For HfC (rock salt), the biaxial strain in the (001) plane giving a volume per atom of 12.666 Å³, with a tolerance of 0.030 Å³, was searched for. The calculations were carried out at the PET-OMAD-S level using UPET. For this search, computations are limited to the settings -1, 0, +1 and +2 %.

At 0 %, a value of 12.250 Å³ was obtained in the first run.

So far the result is too low. It is known that stretching a crystal usually gives it more volume. Accordingly, +2 % is chosen as the next setting, and 12.659 Å³ is obtained.

The target of 12.666 Å³ is thus met within the tolerance, and the search is ended after two runs.